**Which of the crystals of space group Ama2 has the maximum zone-centre phonon frequency without LO shift we want?**

Which of 12 crystals of space group Ama2 has a maximum zone-centre phonon frequency without LO shift of 347 cm⁻¹, within 20 cm⁻¹? I calculate the maximum zone-centre phonon frequency without LO shift with MACE-MPA-0 in MACE, one candidate at a time. The table below lists the mean nearest-neighbour distance of each candidate, taken from earlier calculations.

```
candidate	mean nearest-neighbour distance (Å)
Fe3RuW2	2.4775
Mn2FeSn	2.5291
VFe2Sn	2.4961
MgCuO2	1.9519
Al4Sb2AsP	2.4628
CdCu2SiO4	1.8303
SiGe	2.3859
Ni2CuSn	2.5554
VMn2Sn	2.5360
VCr2Sn	2.4079
VMnBe	2.3394
Ga4Sb2AsP	2.4647
```

Earlier results for crystals of space group Ama2 show that those with a larger mean nearest-neighbour distance mostly have a lower maximum zone-centre phonon frequency without LO shift. I use this to choose the next candidate.

Starting with Fe3RuW2, I find 319 cm⁻¹. This is too low, so I take a crystal with a smaller mean nearest-neighbour distance next: Al4Sb2AsP, whose mean nearest-neighbour distance is 2.4628 Å. It gives 385 cm⁻¹. Too high. The next candidate should have a larger mean nearest-neighbour distance, so I pick Ga4Sb2AsP (2.4647 Å), which gives 342 cm⁻¹. So this crystal is the one I wanted, and I stop here.